Suppose we want the density of states near the Fermi level of SrMg (CsCl type) to be 0.835 states/eV per atom, within 0.006 states/eV per atom. At which pressure does this happen? We find out through calculations with WC, run in FLEUR. The geometry of each crystal was taken from a previous relaxation, which used PBE as its method. Only 0, 1, 2 and 4 GPa are available as settings for the runs, and any answer must be chosen from among them.

We begin with a first run at 0 GPa, which gives 0.903 states/eV per atom.

Since the first run sat at the edge of the available settings and its value was too high, all remaining candidates lie on one side. Of these, 2 GPa comes next, and it gives 0.835 states/eV per atom.

This is close enough to 0.835 states/eV per atom to count as a match, so no further runs are needed. In total we made two runs.